# Selecting films with (11-20) faces by their surface energy: a worked example

Among 14 films with (11-20) faces, we look for a surface energy of 2.03 J/m² with a tolerance of 0.08 J/m². The surface energy of each candidate is calculated with PBE in VASP, one at a time.

The following table gives the mean nearest-neighbour distance of the candidates, taken from earlier calculations.

```
candidate	crystal structure	film	mean nearest-neighbour distance (Å)
Mg2ZnHgTe4(11-20)	R3m	9.1 Å	2.7302
Sb(11-20)	R-3m	8.7 Å	2.8974
TiWN(11-20)	P3m1	4.5 Å	1.9989
B3SbP2(11-20)	P3m1	5.1 Å	1.9743
Mg2Zn2HgTe5(11-20)	R3m	6.8 Å	2.7017
GaAl3N4(11-20)	P3m1	4.7 Å	1.8425
MgSiO3(11-20)	R3c	7.3 Å	1.7319
Al2SbP(11-20)	R3m	4.1 Å	2.3981
ZrMoN2(11-20)	P-6m2	9.0 Å	2.1169
MgTe(11-20)	wurtzite	11.5 Å	2.7711
Cd2AgAuSb2(11-20)	R3m	4.7 Å	2.7808
MgSnTeC(11-20)	R3m	5.8 Å	2.1586
CoCu(11-20)	WC type	6.2 Å	2.3918
LiAlO2(11-20)	R-3m	7.0 Å	1.8786
```

For films with (11-20) faces, earlier results give a useful rule: when the mean nearest-neighbour distance is larger, the surface energy is mostly lower. The choice below follows this rule.

First, Al2SbP(11-20) is calculated. The result is a surface energy of 0.45 J/m². Too low. Following the rule of thumb, we pick GaAl3N4(11-20), with a smaller mean nearest-neighbour distance of 1.8425 Å. The result is 2.14 J/m². Linear estimate: a mean nearest-neighbour distance of about 1.8787 Å. Nearest candidate left: LiAlO2(11-20), with 1.8786 Å. Result: 2.01 J/m². No further crystals need to be checked, because this result is within the tolerance. This crystal is the one that was looked for.